**Finding the biaxial strain in the (10-10) plane that gives LiNbO2 (P6_3/mmc) a desired static permittivity**

We want to find the biaxial strain in the (10-10) plane at which LiNbO2 (P6_3/mmc) has a static permittivity of 13.71, to within 0.10, using SOGGA calculations in VASP. Calculations are available only at the following settings: -2, -1, 0, +1 and +2 %.

A first calculation at 0 % yields 14.18. This is too high, and from one run alone we cannot tell which way to go. A second run at -2 % gives 13.43. A linear estimate from the last two points puts the target near -1.3 %, so we run at -1 %, the closest setting, and obtain 13.74. This is within the tolerance, so the search ends here after three runs.